Using PBEsol calculations in Quantum ESPRESSO, one crystal at a time, we look among 12 films that contain molybdenum for a surface energy of 1.4 J/m², within 0.1 J/m². For each candidate, the mean nearest-neighbour distance has been calculated before, and we gather these values in the table below.

```
candidate	crystal structure	film	mean nearest-neighbour distance (Å)
MoC(10-10)	NiAs type	5.0 Å	2.09
Nb2Mo3(110)	I4/mmm	4.5 Å	2.55
HfMoCN(11-20)	P3m1	4.5 Å	2.07
NiPtMo(100)	Imm2	5.4 Å	2.49
Ti3MoN2(010)	Imm2	6.2 Å	2.00
WMoSi2Ge2(100)	C2/m	16.0 Å	2.60
TaMo(100)	Cmmm	6.4 Å	2.63
WMo2(010)	Fmmm	4.4 Å	2.56
MoB2(10-11)	P6/mmm	6.1 Å	1.90
MoB(110)	I4_1/amd	4.4 Å	2.02
LiMoO2(11-20)	R-3m	6.9 Å	2.01
MoO2(001)	P4_2/mnm	5.4 Å	1.89
```

The search is guided by a trend seen in earlier results for films that contain molybdenum. In these, the ones with a larger mean nearest-neighbour distance mostly have a higher surface energy as well.

1. The first candidate is TaMo(100), and its surface energy comes out as 3.7 J/m².
2. The value lies above the target, so the next candidate should have a smaller mean nearest-neighbour distance. We take MoB2(10-11), with 1.90 Å, and obtain 1.4 J/m².

This is the crystal we were looking for, and it took two runs to find it.